This study addressed the pressure required for a band gap of 3.443 eV in SrTiO3 (cubic perovskite), within 0.010 eV. The band gap was calculated with G0W0@PBE using ABINIT. The geometries were taken from an earlier relaxation with PBE. Only the settings 0, 4, 8, 12 and 16 GPa were available for the calculations.

We started at 8 GPa and obtained 3.342 eV. The first value was too low. To find the direction of change, a run at 0 GPa was added, yielding 3.197 eV. Drawing a straight line through the last two points gave an estimate of about 13.6 GPa. The nearest available setting was 12 GPa, which gave 3.396 eV. A straight line through the last two runs reached the target at about 14.8 GPa. The nearest available setting, 16 GPa, gave 3.446 eV. The result was accordingly accepted as matching the target of 3.443 eV, and the search was stopped.

For reference, the complete set of runs is tabulated below in the order of execution.

```
pressure (GPa)  band gap (eV)
8                       3.342
0                       3.197
12                      3.396
16                      3.446
```